### Target in-plane stress of Al3GaP4 (P-43m) and the corresponding biaxial strain in the (111) plane

The task is to find the biaxial strain in the (111) plane at which the in-plane stress of Al3GaP4 (P-43m) reaches -1.60 GPa, to within 0.30 GPa. Calculations with PBE in Quantum ESPRESSO 7.5 are used to answer it. Calculations can only be run at the following settings: -1.6, -0.8, +0.8 and +1.6 %.

The first run, at +1.6 %, gives 2.79 GPa.

Because more stretching needs more tensile stress, a value that is too high points towards -0.8 %. That setting is run next and yields -1.58 GPa.

This is within tolerance of the target, so the search ends after two runs.